To find a crystal among 10 crystals of space group R-3m whose Young's modulus equals 91 GPa within 10 GPa, we calculated the Young's modulus candidate by candidate using PET-MAD-S 1.6 in UPET. The table below lists the volume per atom of each candidate, as known from earlier calculations.

| candidate | volume per atom (Å³) |
|---|---|
| Zr2HfAl2N5 | 10.6 |
| Si3Pb3N8 | 11.7 |
| HgPbTe2 | 31.7 |
| KYS2 | 25.9 |
| Ge5SnN8 | 10.5 |
| NaYS2 | 22.7 |
| LiYS2 | 20.4 |
| Ca3La3Pb2 | 32.7 |
| Rb4ZnP2 | 38.3 |
| LuYSe2F2 | 20.5 |

Since earlier results for crystals of space group R-3m show that a lower Young's modulus is mostly found where the volume per atom is larger, the search was directed accordingly.

1. We began with Rb4ZnP2, for which the calculation yields 18 GPa.
2. This is below the target, so we turned to a crystal with a smaller volume per atom, namely Ca3La3Pb2 (32.7 Å³), which gives 47 GPa.
3. A straight line through the last two results puts the target at a volume per atom of about 24.2 Å³. Of those left, NaYS2 comes nearest (22.7 Å³), and it gives 83 GPa.

The crystal thus meets the target of 91 GPa within the tolerance and is the one the search was aimed at.